A hunt through crystals of space group P6_3/mmc that contain oxygen for a given band gap

This search runs through 12 crystals of space group P6_3/mmc that contain oxygen, one HSE06 calculation in VASP at a time, until a band gap of 3.754 eV, within 0.100 eV, turns up. We take the structures as relaxed with r2SCAN and do not relax them again. The following table gives the known mean atomic mass of each candidate.

<table>
<tr><th>candidate</th><th>mean atomic mass (u)</th></tr>
<tr><td>AlCuO2</td><td>30.63</td></tr>
<tr><td>CuScO2</td><td>35.12</td></tr>
<tr><td>CaHfO3</td><td>53.31</td></tr>
<tr><td>SrHfO3</td><td>62.82</td></tr>
<tr><td>LiTaO2</td><td>54.97</td></tr>
<tr><td>AlAuO2</td><td>63.99</td></tr>
<tr><td>ScAlCd4O7</td><td>48.74</td></tr>
<tr><td>BaTaO3</td><td>73.26</td></tr>
<tr><td>Al11InO17</td><td>23.57</td></tr>
<tr><td>KTaO2</td><td>63.01</td></tr>
<tr><td>NaTaO2</td><td>58.98</td></tr>
<tr><td>ScZn4AlO7</td><td>34.27</td></tr>
</table>

Earlier results for crystals of space group P6_3/mmc that contain oxygen show that those with a higher mean atomic mass mostly have a smaller band gap. This trend guides the choice of candidates.

1. We begin with Al11InO17, which gives 4.766 eV.
2. That is too high, so we pick a crystal with a higher mean atomic mass: ScZn4AlO7, with 34.27 u. It gives 3.673 eV.

The result meets the target of 3.754 eV, so this crystal is the answer.